This section searches 9 crystals that contain zinc for one with a minimum direct gap of 0.78 eV, within 0.10 eV, calculating one candidate at a time with PBE in GPAW 26.7.0. Listed below is the volume per atom for each candidate, as found in earlier calculations.

```
candidate    structure  volume per atom (Å³)
ZnBeTeSe          P3m1                  23.3
Zn2Hg2SeS3        P3m1                  24.3
MgZn6CdS8        P-42m                  21.2
BaZnAsF         P4/nmm                  22.1
Zn2Cd3HgTe6       P3m1                  33.8
Mg3ZnF8           C2/m                  11.6
MgZn3O4             Pm                  12.3
LiZnF3            Pnma                  10.8
ZrZnO3             R3c                  11.9
```

Among crystals that contain zinc, a larger volume per atom has mostly gone with a smaller minimum direct gap in earlier results, and the search uses this as a guide.

A first calculation, for ZrZnO3, yields a minimum direct gap of 3.62 eV. For ZnBeTeSe, chosen for its larger volume per atom of 23.3 Å³ after a result that was too high, the calculation gives 1.20 eV. Linear estimate from the last two results: a volume per atom of about 25.3 Å³. Nearest among those left is Zn2Hg2SeS3 with 24.3 Å³. Its result is 0.18 eV. After three runs, the search ends without a match. The results and the guiding rule place the volume per atom of the wanted crystal between 23.3 Å³ and 24.3 Å³, but no candidate not yet tried lies in that interval. Closest result: ZnBeTeSe, with 1.20 eV.